### A search of crystals of space group R3m for a given maximum zone-centre phonon frequency without LO shift

Which of 12 crystals of space group R3m reaches a maximum zone-centre phonon frequency without LO shift of 244.43 cm⁻¹, within 8.00 cm⁻¹? Candidates are calculated one after another with Stillinger-Weber in LAMMPS 22 Jul 2025.

The candidates and their volumes per atom, from earlier calculations:

```
candidate    volume per atom (Å³)
Zn2Cd3Se2S3                 24.02
Cd2Hg5Se7                   28.01
Zn5Te2Se2S                  24.58
Zn6CdTe4Se3                 26.51
Zn4CdTeSe4                  24.77
Zn4HgTe2Se3                 25.77
Zn3Hg2S5                    21.82
Zn7Se2S5                    20.67
Zn2Cd3SeS4                  23.22
Zn8TeSe7                    23.59
Zn3CdSeS3                   21.85
HgCdSe2                     27.91
```

In earlier results for crystals of space group R3m, the volume per atom and the maximum zone-centre phonon frequency without LO shift mostly move in opposite directions. A candidate with a larger volume per atom is therefore expected to have a lower maximum zone-centre phonon frequency without LO shift. The search starts with Zn2Cd3SeS4: maximum zone-centre phonon frequency without LO shift is 442.94 cm⁻¹. The value is too high. Cd2Hg5Se7, whose volume per atom is larger at 28.01 Å³, gives 248.50 cm⁻¹. This is close enough to 244.43 cm⁻¹. The crystal sought has been found after two runs.